At which strain along [11-20] under uniaxial stress does the uniaxial stress of InSe (P6_3/mmc) reach -0.3 GPa, within 0.1 GPa? Calculations with r2SCAN+D3(BJ) in the unnamed plane-wave code are used to answer this. Calculations are available at -1, -0.5, +0.5 and +1 % and at no other settings.

At +1 %, the starting point, the result is 0.6 GPa. It is known that more stretching needs more tensile stress. Given a value that is too high, the search turns to -0.5 %, where the result is -0.3 GPa. This lies within the tolerance of the target, and the search ends after two runs.